# Finding the strain along [111] under uniaxial stress that gives BaSrTi2O6 (Fm-3m) a chosen minimum direct gap

To find the strain along [111] under uniaxial stress at which BaSrTi2O6 (Fm-3m) has a minimum direct gap of 1.646 eV within 0.009 eV, runs at several settings are calculated with BLYP in VASP. Before these calculations, the structures were relaxed with a different method, PBEsol. Calculations are available only at -4.5, -3, -1.5 and 0 %.

A first run at -1.5 % yields 1.771 eV. As the value exceeds the target and the direction is not yet known, the next run is at 0 %. It gives 1.820 eV. By a linear estimate from the last two runs, the target lies at about -5.3 %. The closest setting that can be used is -4.5 %, and it gives 1.642 eV. Since the value is now within the tolerance, no further runs are needed. The search took three runs in all.